Which of 15 crystals of three elements has a maximum zone-centre phonon frequency without LO shift of 394.2 cm⁻¹, within 20.0 cm⁻¹? The maximum zone-centre phonon frequency without LO shift is calculated with PET-OMAD-S in UPET, one candidate at a time.

Candidates, with their mean atomic mass as already known:

| candidate | structure | mean atomic mass (u) |
|---|---|---|
| AuBS2 | I-42d | 68 |
| TiCdSb2 | R3m | 101 |
| MgHfBi2 | R-3m | 155 |
| Al6AsP5 | C222 | 33 |
| TaAgP2 | R-3m | 88 |
| Rb3Lu2P3 | R-3m | 87 |
| CaCo2Ge2 | I4/mmm | 61 |
| TiZnIr2 | Heusler | 124 |
| Ti2TaW3 | P3m1 | 138 |
| BaLi4N2 | I4_1/amd | 28 |
| Mg2AsI | P3m1 | 63 |
| YSc5N6 | P2/m | 33 |
| HfTiGe2 | Pmma | 93 |
| Ga2SbAs3 | P3m1 | 81 |
| Li2GaAu | F-43m | 70 |

Among crystals of three elements, a higher mean atomic mass has mostly gone with a lower maximum zone-centre phonon frequency without LO shift in earlier results. The search uses this as a guide.

The first candidate is YSc5N6. Its maximum zone-centre phonon frequency without LO shift comes out as 656.9 cm⁻¹.

Too high. A crystal with a higher mean atomic mass is chosen, TiCdSb2 (101 u), and gives 232.8 cm⁻¹.

Fitting a straight line to the last two points places the target near a mean atomic mass of 75 u. Li2GaAu, with 70 u, is nearest among those left and yields 399.3 cm⁻¹.

This crystal is the one sought, and the search stops after three runs.